This part of the work searches over biaxial strain in the (100) plane for W2MoSi5Ge (Cm) until its density matches 8.922 g/cm³ to within 0.020 g/cm³, using MACE-MPA-0 calculations in MACE 0.3.16. For now, the set of settings we can run is limited to 0, +1, +2 and +3 %.

Starting from 0 %, we get 9.044 g/cm³.

Our current value is too high, and stretching a crystal usually lowers its density. That tells us which side to search, so the next setting was +1 %, giving 8.912 g/cm³. This is close enough to the target of 8.922 g/cm³, and we stop after two runs.